Which of 14 crystals that contain tin has a minimum direct gap of 1.33 eV, within 0.10 eV? The minimum direct gap is calculated with r2SCAN+rVV10 in the unnamed plane-wave code, one candidate at a time.

Earlier calculations give the mean nearest-neighbour distance of each candidate, as listed below.

\begin{tabular}{lrr}
\hline
candidate & structure & mean nearest-neighbour distance (Å) \\
\hline
Ca2TiSnO6 & Fm-3m & 2.10 \\
SnPb3O4 & I4mm & 2.24 \\
PtSnSeS3 & P3m1 & 2.50 \\
HfGeSn2O8 & Pmm2 & 1.97 \\
SiGe2SnO8 & Cmm2 & 1.84 \\
SnS2 & CdI2 type & 2.57 \\
TiSnPb2O6 & Fm-3m & 2.14 \\
Zn4SiGeSn2O12 & R3 & 1.89 \\
SnC & P6\_3mc & 2.18 \\
Cd4SiGeSn2O12 & R-3 & 1.94 \\
K2SnPbCl6 & P4/mmm & 2.98 \\
ZrTiSnSe6 & Cm & 2.61 \\
Y2SiSnO7 & Cm & 1.84 \\
CdSn5S6 & Pm & 2.62 \\
\hline
\end{tabular}

Earlier results for crystals that contain tin show that those with a larger mean nearest-neighbour distance mostly have a smaller minimum direct gap, and this guides the choice. The first candidate is Ca2TiSnO6, and its minimum direct gap comes out as 3.68 eV. That lies above the target. Choosing a larger mean nearest-neighbour distance leads to K2SnPbCl6, at 2.98 Å, which gives 1.35 eV. This crystal is the one that was looked for, so the search ends here.